We searched for the share of Ge replaced by Sn that brings the density of SiGe3O8 (C2) to 5.50 g/cm³ within 0.10 g/cm³, calculating each setting with PBEsol in VASP 6.6.1. Calculations are available only at 0, 33.3, 66.7 and 100 %, so the answer is limited to these settings.

The search began at 33.3 %, where the value is 3.80 g/cm³. That falls short of the target. To learn which way to move, we ran a second calculation at 66.7 %, with a result of 4.08 g/cm³.

The change was in the right direction but too small, and the next run, at 100 %, goes further. It gives 5.51 g/cm³. This lies within the tolerance around the target of 5.50 g/cm³, so the search ends after three runs. Interpolated between the calculated points, the value would be exactly 5.50 g/cm³ at around 99.8 %.